## A target formation energy among crystals that contain potassium

Among 13 crystals that contain potassium, one with a formation energy of −2.984 eV/atom, within 0.100 eV/atom, is sought. Candidates are calculated one at a time with r2SCAN in GPAW. Earlier calculations give the mean nearest-neighbour distance of each candidate, as listed below.

| candidate | structure | mean nearest-neighbour distance (Å) |
|---|---|---|
| K5AgSe3 | P-62m | 2.98 |
| KScTeS | Pmm2 | 2.71 |
| KS | P-62m | 2.66 |
| K3ScCl6 | Fm-3m | 2.78 |
| CsK3Na4Se4 | P-43m | 3.17 |
| KS | NiAs type | 3.16 |
| KLaZrHfO6 | I-4 | 2.19 |
| KLaTa2O6 | Fm-3m | 2.18 |
| K2CaC2O6 | R-3m | 1.66 |
| KAlAgF5 | Pmmm | 2.04 |
| KS | P6_3/mmc | 3.14 |
| K2TiWO6 | P4/mmm | 2.08 |
| Cs2KAgF6 | Fm-3m | 2.37 |

The choice rests on earlier results for crystals that contain potassium, in which a larger mean nearest-neighbour distance mostly comes with a higher formation energy.

1. First up is Cs2KAgF6, with a result of −2.293 eV/atom.
2. Too high, so the search moves to a smaller mean nearest-neighbour distance. KAlAgF5, at 2.04 Å, gives −2.967 eV/atom.

This crystal meets the target within the tolerance, which ends the search.